Matching the phonon-limited resistivity at 300 K of TiH2 (I4/mmm) to a goal through the shear strain between [001] and [110]

The question here is at which shear strain between [001] and [110] the phonon-limited resistivity at 300 K of TiH2 (I4/mmm) reaches 23.5 μΩ cm, within 0.1 μΩ cm. We answer it with PBEsol calculations in the unnamed plane-wave code. The available settings are limited to 0, +1.12, +2.25 and +3.38 %.

Our first try is at 0 %, which gives 23.9 μΩ cm. The value from the first run, made at one end of the range of settings, is too high. The remaining candidates all lie on one side of it. Taking +1.12 % next, we get 23.8 μΩ cm. That moved toward the target without reaching it. The next run is further on, at +3.38 %, and gives 22.7 μΩ cm. From a straight line through the previous two runs, the estimate is about +1.7 %. The next run is at +2.25 %, as near to it as we can get, giving 23.5 μΩ cm. The result falls within the tolerance, so the search is finished after four runs.